**Worked example: finding the number of layers at which Ge2SeS (Pmc2_1) reaches a chosen minimum direct gap**

Here is a search problem. For Ge2SeS (Pmc2_1), at which number of layers does the minimum direct gap come to 1.82 eV within 0.03 eV? The runs use GLLB-SC in GPAW 26.7.0. A relaxation with rev-vdW-DF2 provided the crystal structures for these calculations. Keep in mind that results can be obtained for 1, 2, 3 and 4 layers only, so those are the settings we can check.

As a starting point we take 1 layer, which gives 2.27 eV. We began at one end of the range and got a value above the target. The search can only continue in one direction now. Trying 2 layers gives 2.09 eV.

The last step went the right way but not far enough, so we go further to 3 layers. This gives 1.82 eV. So 3 layers is our answer, with 1.82 eV. We reached it in three runs.

All of the runs so far are collected in the following table, listed in the order they were made.

```
layers  minimum direct gap (eV)
1                          2.27
2                          2.09
3                          1.82
```